## Target lattice parameter a of BAsO4 (I-4) and the corresponding pressure

Calculations with PBEsol in VASP were used to find the pressure at which BAsO4 (I-4) attains a lattice parameter a of 4.4376 Å, within 0.0200 Å. Calculations can be performed only at the following settings: 0, 2.5, 5 and 10 GPa.

The calculation at 0 GPa, the first of the series, gave 4.5232 Å. The result up to this point was too high. This, together with the fact that pressure usually shortens the lattice parameters, led to 2.5 GPa being calculated next, and 4.4256 Å was obtained. The target of 4.4376 Å was thus met within the tolerance, and no further runs were made.